Which strain along [11-20] under uniaxial stress gives TaWTeSe3 (P3m1) a density of 9.621 g/cm³, within 0.005 g/cm³? Runs with LDA in SIESTA settle it. Runs are possible only at the following settings: -2.4, -1.6, -0.8 and 0 %.

At 0 % the result is 9.512 g/cm³. The value so far is too low. Since stretching a crystal usually lowers its density, the next setting is −0.8 %. It gives 9.548 g/cm³. A linear estimate from the last two runs puts the target near −2.42 %. The closest setting, −2.4 %, gives 9.619 g/cm³. This is within the tolerance of the target, so the search ends.